# Setting the density of Be2C (antifluorite) by variation of biaxial strain in the (001) plane

The question is at which biaxial strain in the (001) plane the density of Be2C (antifluorite) reaches 2.38 g/cm³, within 0.01 g/cm³. Calculations with PBEsol in GPAW 26.7.0 are used to answer it. The accessible settings are limited to -3, -1.5, 0, +1.5 and +3 %, and the answer is therefore confined to these values.

The series began at -1.5 %, with a result of 2.53 g/cm³. Since the value so far is too high and stretching a crystal usually lowers its density, the search continued with 0 %. This run gave 2.45 g/cm³.

A straight line through the last two runs reaches the target at about +1.3 %. The nearest available setting, +1.5 %, gave 2.38 g/cm³. This result falls within the accepted tolerance around the target of 2.38 g/cm³. No further setting was tested.